The formation energy of crystals that contain molybdenum and the choice of a crystal

The question is which of 11 crystals that contain molybdenum has a formation energy of −0.103 eV/atom, within 0.020 eV/atom. The formation energy is calculated with LDA in GPAW, one candidate at a time. For all candidates, the mean atomic mass is known in advance:

| candidate | mean atomic mass (u) |
|---|---|
| TaNbMo2C2 (P3m1) | 81.63 |
| AlMo6Sn (Pm-3) | 90.17 |
| MoSn2 (P6_222) | 111.12 |
| WMoB (P3m1) | 96.87 |
| Mo3Si (Pm-3n) | 78.98 |
| Ti2CuMo (Heusler) | 63.81 |
| Cd6Mo (Fm-3m) | 110.06 |
| NbMo2 (P4/mmm) | 94.94 |
| TiMoSi2 (Pmmm) | 50.00 |
| TiMo7 (C2/m) | 89.94 |
| TaMoCN (P4/mmm) | 75.73 |

For crystals that contain molybdenum, earlier results show that a higher mean atomic mass mostly goes with a higher formation energy, and this guides the choice.

The search starts with Cd6Mo, which gives 0.123 eV/atom. Since the result lies above the target, the next candidate should have a lower mean atomic mass. The choice is AlMo6Sn (90.17 u), giving −0.125 eV/atom. Since the result is too low, NbMo2 is taken next, with its higher mean atomic mass of 94.94 u. It gives −0.106 eV/atom. The crystal sought is thus found, its value meeting the target of −0.103 eV/atom within the tolerance.